## A target band gap among crystals of space group Cm

Calculations with SCAN in VASP are used, one candidate at a time, to find which of 12 crystals of space group Cm has a band gap of 4.2 eV to within 0.2 eV. The table below lists the mean nearest-neighbour distance of each candidate, taken from earlier calculations.

| candidate | mean nearest-neighbour distance (Å) |
|---|---|
| Si9Sn | 2.367 |
| Ge4SnSe5 | 2.668 |
| SiGeN2O | 1.698 |
| TaVCr3N5 | 2.014 |
| AlInO3 | 1.888 |
| GaAl3N4 | 1.892 |
| ZrHf5C3N3 | 2.265 |
| Al3InN4 | 1.914 |
| AlGa3In2N6 | 1.961 |
| AlInSe3 | 2.513 |
| Ge2Sn3 | 2.636 |
| AlInS3 | 2.370 |

For crystals of space group Cm, earlier results indicate that a larger mean nearest-neighbour distance usually comes with a smaller band gap. The search uses this as a guide.

A first calculation for Ge2Sn3 yields 0.0 eV.

With the value too low, SiGeN2O follows, having a smaller mean nearest-neighbour distance of 1.698 Å. It gives 4.2 eV.

This crystal is therefore the one that was sought.